We sought the crystal among 10 crystals that contain gallium whose band gap is 1.968 eV, within 0.100 eV. The band gap was calculated for one candidate at a time with mBJ in VASP 6.6.1. Structural relaxation was carried out earlier with a separate method, PBEsol. The table below gives the known mean atomic mass for each candidate.

| candidate | structure | mean atomic mass (u) |
|---|---|---|
| Al4GaInN6 | P3m1 | 31.4 |
| AlGa2BN4 | Pm | 29.2 |
| AlGa4As5 | I-4 | 68.0 |
| AlGa3O6 | Cm | 33.2 |
| Al2Ga2Bi2O9 | Pbam | 50.4 |
| YScGaN3 | Imm2 | 40.9 |
| Al2Ga2Bi2Se9 | Pbam | 88.1 |
| AlGa4Sb5 | I-4 | 91.5 |
| Sc2GaB3N6 | Cm | 23.0 |
| Al2Ga2Bi2S9 | Pbam | 60.0 |

In earlier results for crystals that contain gallium, crystals whose mean atomic mass is higher mostly have a smaller band gap. We rely on this trend when selecting candidates. AlGa3O6 was calculated first and gave a band gap of 4.822 eV. The value was too high. The next candidate, Al2Ga2Bi2Se9, has a higher mean atomic mass of 88.1 u, and it gave 1.075 eV. A linear estimate based on the last two results points to a mean atomic mass of about 75.0 u. The next candidate was therefore AlGa4As5, at 68.0 u, which gave 1.809 eV. Drawing a straight line through the last two results gives a mean atomic mass of about 63.6 u for the target. We chose Al2Ga2Bi2S9, at 60.0 u, and obtained 2.018 eV. After four runs, Al2Ga2Bi2S9 gave 2.018 eV, which meets the target of 1.968 eV.